Among 11 aluminium-doped crystals that contain nitrogen, we looked for a maximum gap near the Fermi level of 0.555 eV, within 0.080 eV. The maximum gap near the Fermi level was computed with PBEsol in VASP 6.6.1 for one candidate at a time. The table below lists the change in volume per atom of each candidate from earlier calculations.

\begin{tabular}{lrrr}
\hline
candidate & crystal structure & defect & change in volume (\%) \\
\hline
Sc2GaN3 & P-3m1 & Al-doped, cell of 24 atoms & -0.827 \\
Ga5In3N8 & P3m1 & Al-doped, cell of 48 atoms & -0.269 \\
Si3Sn3N8 & C2 & Al-doped, cell of 28 atoms & 0.941 \\
Ge2SnN4 & R3m & Al-doped, cell of 28 atoms & 0.022 \\
Sc2Ga3InN6 & Pm & Al-doped, cell of 24 atoms & -0.906 \\
Si2N2O & Cmc2\_1 & Al-doped, cell of 30 atoms & 2.170 \\
ZnSiN2 & R3m & Al-doped, cell of 28 atoms & 0.327 \\
Sc4GaN5 & R-3m & Al-doped, cell of 40 atoms & -0.484 \\
Sn3N4 & P6\_3/m & Al-doped, cell of 28 atoms & -2.341 \\
Ge3N4 & P6\_3/m & Al-doped, cell of 28 atoms & 0.358 \\
GaN & wurtzite & Al-doped, cell of 36 atoms & -0.437 \\
\hline
\end{tabular}

We guided the choice by a trend seen in earlier results for aluminium-doped crystals that contain nitrogen. Those with a larger change in volume per atom mostly show a larger maximum gap near the Fermi level.

The first candidate is Al-doped Ge3N4. Its maximum gap near the Fermi level is 2.185 eV. To lower the result, we chose Al-doped Sc2GaN3, whose change in volume per atom is smaller (-0.827 %). This gives 0.588 eV. This is the crystal that was sought.